Matching a wanted band gap within crystals of space group Amm2 that contain sulfur

Using HSE06@PBE in GPAW, we calculate the band gap of 12 crystals of space group Amm2 that contain sulfur one after the other until one of them comes within 0.1 eV of 3.4 eV. Structural relaxation was done beforehand with r2SCAN. The table below lists the mean atomic mass of each candidate, which is already known.

| candidate | mean atomic mass (u) |
|---|---|
| Cd4TeSeS2 | 90.0 |
| Zr3HfS8 | 59.1 |
| Zn3CdSeS3 | 60.5 |
| Na4Mg2SeS3 | 31.6 |
| PbSnS2 | 97.5 |
| MgCdS2O8 | 27.4 |
| MgZn2CdS4 | 49.5 |
| Mg3CdSeS3 | 45.1 |
| Zn4Se3S | 66.3 |
| Li5PS4Cl2 | 22.1 |
| AlGaIn6S8 | 65.1 |
| NaLiTa2S6 | 58.4 |

In crystals of space group Amm2 that contain sulfur, as earlier results show, the band gap mostly decreases as the mean atomic mass becomes higher. This served as our guide in the search. The first candidate is Li5PS4Cl2, and its band gap comes out as 3.9 eV. Too high, so we move to a higher mean atomic mass. The candidate Na4Mg2SeS3 has 31.6 u and gives 3.4 eV. That matches the target of 3.4 eV, and the search stops after two runs.